### Searching single layers for a target electron affinity

This record asks which of 10 single layers has an electron affinity of 4.54 eV, to within 0.04 eV. The electron affinity is calculated for one candidate at a time with optB88-vdW in SIESTA. The crystal structures had been relaxed beforehand with r2SCAN+D3(BJ), not with the method used for these calculations.

The candidates and their band gaps, as obtained in earlier calculations, are as follows:

```
candidate	band gap (eV)
ZrHf3Se8	0.69
AlSe	1.79
HfSeS	0.92
PtSn2S6	1.48
AsPO4	4.49
WMoS4	1.70
Nb2SeS3Br4	1.45
MoSe2	1.48
BiSbTe2Se	0.80
Bi2Se3	1.26
```

Earlier results for single layers show that those with a larger band gap mostly have a smaller electron affinity, and this guided the choice of candidates. The search begins with Nb2SeS3Br4, whose electron affinity comes out at 4.31 eV. As the result falls short of the target, the next candidate has a smaller band gap. BiSbTe2Se (0.80 eV) yields 4.54 eV. That matches 4.54 eV closely enough, so the search stops after two runs.